**Band gap among crystals of space group Pmmn**

Given 12 crystals of space group Pmmn, we look for one whose band gap equals 3.531 eV within 0.100 eV, calculating candidates one by one with HSE06@PBE in GPAW. Structural relaxation was carried out separately, with PBEsol, prior to these calculations.

Known values of the mean atomic mass for the candidates are as follows.

```
candidate,mean atomic mass (u)
Ta2O5,63.1
ZrHfSe4,97.6
SnPbOF2,76.0
Cs3AuGe4,110.8
K3AuGe4,75.6
ZrHfS4,66.3
MgZnO2,30.4
CsRbO2,62.6
ZrHfO4,55.6
Ta2S5,74.6
SnPbH2O,68.8
Ta2Se5,108.1
```

In earlier results for crystals of space group Pmmn, crystals with a higher mean atomic mass mostly have a smaller band gap. This rule, which applies to crystals of space group Pmmn, directs the search.

For ZrHfO4, the first candidate, the calculation gives 6.260 eV. The value exceeds the target, so the choice moves to a higher mean atomic mass. ZrHfSe4 (97.6 u) gives 1.089 eV. Linear estimate from the last two points: a mean atomic mass of about 77.8 u. The closest remaining candidate is SnPbOF2, at 76.0 u, which gives 2.922 eV. From the last two results, a linear estimate gives a mean atomic mass of roughly 68.8 u. Among the candidates left, SnPbH2O is nearest with 68.8 u. The result is 0.553 eV. The rule of thumb fails for SnPbH2O: its result is further from the target. The mean atomic mass does not account for everything, so the search goes on. We are below the target, so a crystal with a lower mean atomic mass comes next. For CsRbO2, with 62.6 u, the value is 3.509 eV. This is the required crystal. The search took five runs.